For LuBO3 (R-3c), the in-plane stress is to be brought to 4.000 GPa, within 0.500 GPa, by varying the biaxial strain in the (0001) plane. Calculations with PBE+D3(BJ) in CP2K supply the values. Only the settings -2, -1, +1 and +2 % can be computed.

Run one is made at -2 % and gives -5.689 GPa. The current result is too low, and more stretching needs more tensile stress. This points to +1 % as the next setting. The run there gives 2.770 GPa.

The last step went the right way but not far enough. The next run, at +2 %, gives 5.428 GPa. The target of 4.000 GPa falls between the results of the neighbouring settings +1 % and +2 %. Both results lie outside the tolerance, so no setting is found. Of the two, +1 % comes closest, with 2.770 GPa. Interpolating linearly gives about +1.5 %.